Out of 11 crystals of space group R-3m that contain oxygen, which one has a density of 6.695 g/cm³, to within 0.200 g/cm³? I calculated the candidates one by one with PBE in the unnamed plane-wave code. As a guide, the mean atomic mass of all candidates is listed here.

| candidate | mean atomic mass (u) |
|---|---|
| Na2ZrO2 | 33.84 |
| P3O2 | 24.98 |
| AlO3 | 18.74 |
| Zn3O2 | 45.63 |
| Cd3O2 | 73.85 |
| Cs2Mo2PbO8 | 60.99 |
| PbO2 | 79.73 |
| Al3O4 | 20.71 |
| Be3Cd2O3 | 37.48 |
| CaBe2O3 | 17.68 |
| Ta2Si2O | 86.81 |

Among crystals of space group R-3m that contain oxygen, the earlier results show a trend: a higher mean atomic mass mostly comes with a higher density. This tells us where to look.

Starting with PbO2, the calculated density is 8.669 g/cm³. The value is above the target. A crystal with a lower mean atomic mass is needed, so I took Cs2Mo2PbO8 (mean atomic mass of 60.99 u), and it gives 5.024 g/cm³. The linear estimate from the last two results is a mean atomic mass of roughly 69.58 u. Cd3O2, with 73.85 u, is the closest of those left, and its result is 6.534 g/cm³. That is within tolerance, so this crystal is the answer to the search.